Our aim was to tune the pressure until the density of InAgBr2 (R3m) came within 0.1 g/cm³ of 5.6 g/cm³. All runs were done in VASP with PBEsol. Only the settings 0, 1, 2, 3 and 4 GPa were possible for the runs.

At 0 GPa, the result is 4.5 g/cm³. Our current value is too low. From physics we expect that pressure raises the density. Following that, we chose 1 GPa, and it gave 4.8 g/cm³. A linear estimate based on the last two runs gives about 3.7 GPa. We ran 4 GPa, as close to that as possible, and obtained 6.0 g/cm³. A straight line through the last two runs reaches the target at about 3.0 GPa. The nearest setting we can use is 3 GPa, and it gives 5.7 g/cm³. We stopped here, since this result is within the tolerance. In total the search took four runs.